Calculations with HSE06, performed in the unnamed plane-wave code, are used to determine the biaxial strain in the (0001) plane at which NiPdO2 (R-3m) attains a volume per atom of 10.433 Å³, within 0.020 Å³. Runs are restricted to the settings -1, -0.5, 0, +0.5 and +1 %.

At 0 %, the first run yields 10.516 Å³.

At this stage the result was too high. It is known that stretching a crystal usually gives it more volume. Accordingly, the search moved to −0.5 %, where the calculated value was 10.440 Å³. This satisfies the tolerance. In total the search comprised two runs.